Target lattice parameter c of La2ScFeO6 (P4/mmm): scan over pressure

At which pressure does the lattice parameter c of La2ScFeO6 (P4/mmm) come to 7.7763 Å, within 0.0060 Å? Runs with PBE in GPAW were made to find out. Runs were possible only at the following settings: 0, 3, 6 and 9 GPa.

The run at 0 GPa came first and gave 7.8622 Å. With the value so far too high, the search moved to the side indicated by the physics, because pressure usually shortens the lattice parameters. The run at 6 GPa gave 7.7798 Å. That met the target of 7.7763 Å within the tolerance, so the search stopped.